The task is to find the pressure at which HfTiPb2O6 (P4/mmm) has a density of 9.30 g/cm³, within 0.02 g/cm³. Calculations with SevenNet-0 in SevenNet 0.13.0 provide the answer. For this task, you pick your runs from 0, 1.5, 3, 4.5 and 6 GPa and from nothing else.

You start at 0 GPa and obtain 9.06 g/cm³. So far the result is too low. We know that pressure raises the density. This tells us which side to search, and the next run uses 1.5 GPa, which gives 9.14 g/cm³. Drawing a straight line through the last two results puts the target near 4.5 GPa. The run at 4.5 GPa, the nearest setting, gives 9.30 g/cm³. The value is within the tolerance, and the search ends after three runs.